**Dependence of the volume per atom of MgO (rock salt) on biaxial strain in the (001) plane**

The biaxial strain in the (001) plane at which MgO (rock salt) has a volume per atom of 9.226 Å³ (tolerance 0.020 Å³) is determined from a series of r2SCAN calculations with VASP 6.6.1. Calculations are available only at 0, +1, +2 and +3 %.

Starting at +1 %, the value obtained is 9.358 Å³. It is known that stretching a crystal usually gives it more volume. As the value so far is too high, the search continued with 0 %. The result was 9.228 Å³. The deviation from the target 9.226 Å³ is within the tolerance, so the search stops here.